Biaxial strain in the (0001) plane as a handle on the volume per atom of In2SeS (P-3m1)

At which biaxial strain in the (0001) plane does the volume per atom of In2SeS (P-3m1) reach 27.643 Å³, to within 0.030 Å³? We answer this with PBE+D3(BJ) calculations in GPAW. The set of possible settings is limited to -0.5, 0, +0.5 and +1 %.

At −0.5 %, the first result is 27.442 Å³. The current result is too low. We know that stretching a crystal usually gives it more volume, so we move to +0.5 %, and the value there is 27.803 Å³.

From the last two runs, a linear estimate places the target at about +0.06 %. At 0 %, the nearest available setting, we obtain 27.623 Å³. This meets the target of 27.643 Å³ within the tolerance, so no further runs are needed. In total the search took three runs.